### Finding the shear strain between [001] and [100] that gives VWC2 (Pmm2) a target mean nearest-neighbour distance

To find the shear strain between [001] and [100] that brings the mean nearest-neighbour distance of VWC2 (Pmm2) to 2.115 Å (within 0.002 Å), I ran a series of PBEsol calculations with GPAW 26.7.0. For this one, runs can be done at 0, +1.2, +2.4 and +3.6 % and nowhere in between.

The run at 0 % is the starting point, and it yields 2.140 Å. Too high on the first try, and that try was already at one end of the range. So the remaining candidates all lie on one side, and the next run uses +1.2 %, giving 2.127 Å. A straight line through the last two runs reaches the target at about +2.3 %. The nearest available setting is +2.4 %, which gives 2.116 Å. The result is within the tolerance around the target, which ends the search after three runs.